Screening crystals that contain silicon by density

The question is which of 16 crystals that contain silicon has a density of 10.55 g/cm³, within 0.30 g/cm³. I calculated the density one candidate at a time with MACE-MPA-0 in MACE 0.3.16. For each candidate I already had the mean atomic mass, shown in this table.

```
candidate      structure  mean atomic mass (u)
TiMoSi4             P2/c                 42.69
HfSi2N4           P2_1/m                 41.53
Cs2SiPbO4          P-3m1                 70.64
MgCdSi2As2P2          C2                 50.58
SiGe3O8              R-3                 31.16
Co6SiGeSn            P-6                 63.67
Cs4NaLi3Si2O8         P1                 42.20
Si3Sn3N8              Pm                 39.46
TiNbV2Si8           Pmm2                 38.94
TaWSi2Ge2         P4/mmm                 94.37
ZrHf3Si4              Pm                 92.38
InSiPb          P6_3/mmc                116.70
HfTa3Si4            Pmma                104.21
Hf3SiO8             C2/m                 57.63
ZrTiSi2O8             P1                 26.94
Nb4VSi            P4/mcc                 75.11
```

In earlier results for crystals that contain silicon, the ones with a higher mean atomic mass mostly had a higher density, which is what I used here. I started with SiGe3O8, which gives 5.99 g/cm³. To bring the value up, Nb4VSi is chosen for its higher mean atomic mass (75.11 u). Result: 7.39 g/cm³. That is too low. The next candidate has a higher mean atomic mass. It is HfTa3Si4, at 104.21 u, and it gives 10.79 g/cm³. So this crystal is the answer, after three runs.